# Targeting a prescribed lattice parameter a of PtAs (NiAs type) via the share of As replaced by Ge

Calculations with PBEsol (VASP 6.6.1) are used to find the share of As replaced by Ge that brings the lattice parameter a of PtAs (NiAs type) to 3.8748 Å, within 0.0009 Å. Calculations are available only at the following settings: 0, 6.25, 12.5 and 25 %.

The first setting, 25 %, yields 3.8537 Å. With the first result, obtained at the end of the range, lying below the target, the remaining candidates all lie on one side. 6.25 % follows and yields 3.8729 Å.

The target is not yet reached, though the direction is correct. At 0 % the result is 3.8752 Å. As this is within tolerance of the target value, no further runs are needed.